Question for this entry: which of the 16 crystals of space group R32 reaches a formation energy of -0.435 eV/atom (within 0.100 eV/atom)? Each candidate gets its own PBE calculation in VASP.

The table below gives the mean atomic mass of each candidate, which I already had.

| candidate | mean atomic mass (u) |
|---|---|
| KBe2BH2O3 | 13.11 |
| Ge5Sn | 80.31 |
| Zn5Ge | 66.59 |
| BaSc2HfO6 | 50.17 |
| Zn5Sn | 74.27 |
| Zn5Pb | 89.02 |
| Ba3Al3SiGe2 | 74.03 |
| ScAl2BiO6 | 40.39 |
| K3Zn2HgSb3 | 90.44 |
| Ta2NbN3 | 82.80 |
| Li2NbBiO6 | 41.18 |
| Ca2Si3C | 29.40 |
| LuSc2TiO6 | 40.87 |
| LiVC2O6 | 17.79 |
| MgZrAl2O6 | 26.55 |
| Zn5Si | 59.16 |

Among crystals of space group R32, a higher mean atomic mass has mostly gone with a higher formation energy in earlier results, so I let that guide the choice.

First run: Ta2NbN3, with a formation energy of -1.162 eV/atom. To bring the value up I chose K3Zn2HgSb3, whose mean atomic mass of 90.44 u is higher. Its result is -0.379 eV/atom. That matches -0.435 eV/atom within tolerance, so I have my crystal.